# Finding the strain along [1-100] under uniaxial stress that gives MgSiO3 (R3c) a target minimum direct gap

Using GPAW with PBEsol, we search for the strain along [1-100] under uniaxial stress at which MgSiO3 (R3c) has a minimum direct gap of 5.587 eV, to within 0.007 eV. Runs can be done at -2.4, -1.6, -0.8 and 0 %, but not at any setting in between or beyond.

Our starting point is 0 %, which gives 5.530 eV.

The value from the first run, taken at one end of the settings, is too low. Settings on one side are all that is left to try. Next comes -0.8 %, giving 5.574 eV.

The direction was right, but the step fell short. Continuing to -2.4 % gives 5.633 eV.

Since the results at -2.4 % and -0.8 % bracket the target, we try -1.6 %, which lies between them, and get 5.607 eV.

No setting hits the target. The target of 5.587 eV lies between the results for -1.6 % and -0.8 %, which are neighbouring settings, but neither is close enough. The nearest is -0.8 % with 5.574 eV. A straight line between the two results reaches the target at about -1.12 %.